Adjustment of pressure to reach a specified lattice parameter c for Na3CuI4 (R-3m)

The pressure at which the lattice parameter c of Na3CuI4 (R-3m) reaches 44.52 Å, within 0.06 Å, is determined from MACE-MPA-0 calculations performed with MACE 0.3.16. Only the settings 0, 0.5, 1, 1.5 and 2 GPa were accessible to the calculations.

An initial run at 2 GPa yields 43.24 Å. The current value was too low. Given that pressure usually shortens the lattice parameters, a run at 1 GPa was carried out, and 43.83 Å was found.

A straight line through the last two runs reaches the target at about -0.17 GPa. The nearest available setting, 0 GPa, gives 44.54 Å. This result is within the tolerance, so the search was concluded.